Screening crystals of space group R-3m that contain carbon for a target transverse speed of sound

Which of 11 crystals of space group R-3m that contain carbon has a transverse speed of sound of 3.10 km/s, within 0.10 km/s? The transverse speed of sound is calculated for one candidate at a time with PBEsol in VASP.

Earlier calculations give the following values of volume per atom for the candidates.

```
candidate  volume per atom (Å³)
TiAlC2                     9.80
V2GaC                     11.72
Zr2CO                     12.35
BaCaC2O6                  13.87
Ti2GaC                    13.33
CdCN2                     13.11
ZrAlC2                    11.31
Hf2AlC                    16.25
HgCN2                     13.93
Sb4C3                     18.31
Zr2CN                     12.30
```

In earlier results for crystals of space group R-3m that contain carbon, those with a larger volume per atom were mostly the ones with a lower transverse speed of sound. This is used to pick the next candidate. A first calculation, for Zr2CN, yields a transverse speed of sound of 5.08 km/s. The next candidate, Sb4C3, has a larger volume per atom (18.31 Å³), as the last result was too high. It gives 2.41 km/s. From a linear estimate through the last two results, the target lies near a volume per atom of 16.76 Å³. The closest remaining candidate is Hf2AlC, at 16.25 Å³, which gives 3.08 km/s. The target of 3.10 km/s is met within the tolerance by this crystal, and no further candidates are needed.